To establish the pressure that gives InTe (rock salt) a maximum zone-centre phonon frequency without LO shift of 92 cm⁻¹, within 1 cm⁻¹, a series of PBE+D3 calculations is run in CP2K 2026.2. Calculations are available only at 0, 1, 2, 3 and 4 GPa.

A first calculation at 3 GPa yields 97 cm⁻¹. The value lies above the target, but with only one point the direction in which to proceed is undetermined. A run at 4 GPa gives 102 cm⁻¹. A straight line through the two most recent results suggests the target near 2.0 GPa. The closest available setting is at 2 GPa, and there the value is 92 cm⁻¹. This meets the target of 92 cm⁻¹. The search ends at 2 GPa, with 92 cm⁻¹, after three runs.